The aim is to find the strain along [110] under uniaxial stress that gives BN (zinc blende) a band gap of 5.974 eV, to within 0.020 eV. Runs with G0W0@PBE in VASP 6.6.1 settle the question. The structures used here come from an earlier relaxation with PBEsol. Runs are available only at the following settings: -3, -2, -1 and 0 %.

At 0 %, the starting point, the result is 6.074 eV.

A first run at the edge of the range gave too high a value. There is nothing further out to try, so the search moves inward to -1 %, which yields 5.985 eV.

That is within the tolerance, so the search ends here.